**Finding the biaxial strain in the (111) plane that gives GaAs (zinc blende) a chosen volume per atom**

The goal is to find the biaxial strain in the (111) plane that gives GaAs (zinc blende) a volume per atom of 22.49 Å³, within 0.10 Å³. Calculations with PET-OMat-S in UPET are used for this. We were limited to runs at -4.5, -3, -1.5 and 0 %.

The first run, at -3 %, gives 22.73 Å³.
So far the result is too high. Since stretching a crystal usually gives it more volume, the next setting should be -4.5 %. The run with -4.5 % gives 22.19 Å³.
The settings -4.5 % and -3 % are neighbours. The target of 22.49 Å³ lies between their results. Neither result is within the tolerance. The closest one is -3 %, with 22.73 Å³. A straight line between the two results reaches the target at about -3.7 %.